I searched for the biaxial strain in the (0001) plane at which the minimum direct gap of Al2GaInP4 (R3m) comes to 1.310 eV, with a tolerance of 0.006 eV, running PBE in VASP 6.6.1. Keep in mind that I can only compute at -3, -2, -1 and 0 %.

My first run was at 0 %, which gives 1.241 eV. A run at one limit of the range gave a value that is too low. The search can only move inward from there. Next comes −2 %, with a result of 1.350 eV. Fitting a straight line to the last two points puts the target near −1.3 %, so I ran the closest available setting, −1 %, and got 1.306 eV. That meets the target within the tolerance, after three runs.